Finding the right biaxial strain in the (001) plane for a chosen band gap in Y2SiGeO7 (Pm)

At which biaxial strain in the (001) plane does the band gap of Y2SiGeO7 (Pm) reach 5.996 eV, within 0.006 eV? Calculations with HSE06@PBE in GPAW 26.7.0 can answer this. The crystal structures were relaxed beforehand with a different method, PBE. Runs were possible at a fixed set of settings only. These were -2, -1, 0, +1 and +2 %.

We start at 0 %. The result is 5.958 eV. This falls short of the target. A single run cannot show the trend, so we test +2 %. It gives 5.881 eV. A straight line through the last two runs hits the target at about -1.0 %. The nearest available setting is -1 %. It gives 5.983 eV. Right direction, too small a step. At -2 %, further on, the result is 5.997 eV. The target is reached, and the search ends after four runs.